Targeting a prescribed minimum direct gap of K2PtCl6 (Fm-3m) via the thickness of a film with (110) faces

Calculations with PBEsol (VASP 6.6.1) are used to find the thickness of a film with (110) faces that brings the minimum direct gap of K2PtCl6 (Fm-3m) to 2.09 eV, within 0.03 eV. Calculations are available only at the following settings: 3.4, 6.9, 10.3 and 13.7 Å.

An initial run at 3.4 Å gives 2.27 eV. With the first result, obtained at the end of the range, exceeding the target, the remaining candidates all lie on one side. 10.3 Å follows and yields 1.79 eV. The target lies between the results at 3.4 Å and 10.3 Å. So the next run is at 6.9 Å, between them. It gives 2.07 eV. This lies within the tolerance, and the search ends.